The task is to find the biaxial strain in the (001) plane at which Ca2SnTeO6 (C2/m) has a minimum direct gap of 1.806 eV, to within 0.005 eV. Calculations with PBE+D3, performed in CP2K, provide the answer. The geometries entering these calculations come from an earlier relaxation with PBE. Calculations can be carried out only at the following settings: 0, +0.5, +1 and +1.5 %.

The run at 0 % serves as a starting point and gives 1.907 eV. An initial value above the target, obtained at the limit of the range, left settings on only one side to try. Next was +0.5 %: 1.874 eV. A straight line through the last two runs reaches the target at about +1.53 %. The nearest available setting is +1.5 %, which gives 1.808 eV. This agrees with the target of 1.806 eV within the tolerance, which concludes the search after three runs.